**A crystal with the wanted mean nearest-neighbour distance among crystals of space group I4/mmm**

The aim is to find, among 13 crystals of space group I4/mmm, one with a mean nearest-neighbour distance of 2.117 Å, within 0.020 Å. We calculate the mean nearest-neighbour distance for one candidate at a time with SevenNet-0 in SevenNet. The table below gives the known mean atomic mass of each candidate.

| candidate | mean atomic mass (u) |
|---|---|
| RbFe2As2 | 69.40 |
| Ti2TaNbCo12 | 67.30 |
| BaNi2P2 | 63.33 |
| LaNi2P2 | 63.65 |
| Sr2HfO4 | 59.68 |
| Sn3Te2Se | 115.05 |
| Zr4HfC2N3 | 60.94 |
| TaSi2 | 79.04 |
| Ba3Ru2O7 | 60.51 |
| BaFe2As2 | 79.77 |
| Sr2ZnN2 | 53.73 |
| Hf2TiN3 | 74.48 |
| TaNi3 | 89.26 |

Earlier results for crystals of space group I4/mmm show that those with a higher mean atomic mass mostly have a larger mean nearest-neighbour distance. This helps decide which candidate to try next.

The search begins with Zr4HfC2N3, at 2.314 Å. Since that is too high, we pick Sr2ZnN2, whose mean atomic mass is lower at 53.73 u. Its result is 2.119 Å. That matches the target of 2.117 Å, so the search ends here.